For TiSn3O8 (Immm), the strain along [100] under uniaxial stress is sought at which the mean nearest-neighbour distance equals 2.013 Å within a tolerance of 0.001 Å. The mean nearest-neighbour distance is calculated with PBE using the unnamed plane-wave code. Calculations are available only at -4.5, -3, -1.5 and 0 %.

A first calculation at 0 % yields 2.022 Å. Because stretching a crystal usually moves its atoms apart, a value that is too high points to −3 % as the next setting. This run gives 2.013 Å. This satisfies the tolerance. The search therefore ends, having required two runs in total.